Data for TiTaSi2 (Immm): density against biaxial strain in the (010) plane

The biaxial strain in the (010) plane at which the density of TiTaSi2 (Immm) comes to 7.779 g/cm³, within 0.005 g/cm³, is sought. Calculations were performed with MACE-MPA-0 in MACE 0.3.16. No settings other than 0, +1, +2 and +3 % were considered in the calculations.

The first run, at 0 %, gives 7.835 g/cm³.

The next run used +2 %, which gave 7.740 g/cm³. This setting was chosen on the side indicated by physics, since stretching a crystal usually lowers its density and the preceding value was too high.

A linear estimate through the last two results gives about +1.2 %. The closest available setting, +1 %, is used next and yields 7.779 g/cm³.

The deviation from the target is within the tolerance. The search was therefore closed.